Screening crystals that contain tellurium for a target mean nearest-neighbour distance

We search 16 crystals that contain tellurium for a crystal with a mean nearest-neighbour distance of 2.88 Å, accepting deviations up to 0.03 Å. Each candidate is calculated separately with PET-MAD-S 1.6 in UPET.

The following table lists the mean atomic mass of each candidate, which is already known.

```
candidate	structure	mean atomic mass (u)
CdHgTeS	P3m1	118
Mg2Cd2Te3Se	R3m	92
AlGaTeS2	Imm2	58
In2CdTe4	P1	122
Cd2Hg2Te2SeS	Pmm2	124
SnPb3Te2Se2	Pmmm	144
ZnCdHg4Te4S2	P3m1	130
MoTeO6	Pmm2	40
GeSnTe2	Cm	112
Cd8Te3Se3S2	Pm	99
ScGeBiTe4	I-4m2	120
Zn4Te3Se	I-42m	90
YCuTe2	I-42d	102
Cd5TeS4	I-4m2	82
CsLuTeSe	Pmm2	129
GaSnTe2	P4/mmm	111
```

Since earlier results for crystals that contain tellurium show a larger mean nearest-neighbour distance mostly accompanying a higher mean atomic mass, this relation serves as a guide in the search.

For ScGeBiTe4, with which the search opens, the result is 2.96 Å. Because the last result is too high, we move to GeSnTe2, whose mean atomic mass of 112 u is lower. The calculation yields 2.90 Å. Since the value falls inside the tolerance, the search ends here with this crystal as the one sought.